Among 13 crystals of two elements, one with a volume per atom of 16.504 Å³ is sought. The tolerance is 0.200 Å³. Candidates are calculated one after another with EAM in LAMMPS 22 Jul 2025.

Each candidate appears below with its known mean atomic mass.

```
candidate	structure	mean atomic mass (u)
Al3Cu4	C2/m	47.88
NiCu	C2	61.12
CoAg4	I4/m	98.08
CuAg	Pmmn	85.71
CoMo2	I4/mcm	83.61
FePt5	P-3m1	171.87
AlAg	P-3m1	67.43
Ta2W3	R-3m	182.68
Co3Pd	Cu3Au type	70.80
ZrW6	Fmmm	170.61
ZrW	Cmmm	137.53
NiAg3	P4/mmm	95.58
CoCu3	Cmmm	62.39
```

For crystals of two elements, earlier results link mean atomic mass and volume per atom. A higher value of one mostly comes with a higher value of the other. The choice of candidates follows this.

Candidate 1 is NiCu, with a volume per atom of 11.336 Å³.

The result is too low. So the search turns to a higher mean atomic mass. The choice is ZrW6, at 170.61 u. Its result is 16.503 Å³.

This is within the tolerance. This crystal is the one sought.